The question is at which strain along [1-100] under uniaxial stress the mean nearest-neighbour distance of Li2NbBiO6 (R3) reaches 2.007 Å, within 0.001 Å. Calculations with PBEsol in VASP answer it. Runs could be performed at -2.4, -1.6, -0.8 and 0 % and at no other settings.

A first calculation at 0 % gives 2.015 Å. Since stretching a crystal usually moves its atoms apart and the present value is too high, −1.6 % is the natural next setting. It yields 2.007 Å. This falls within the tolerance, which concludes the search.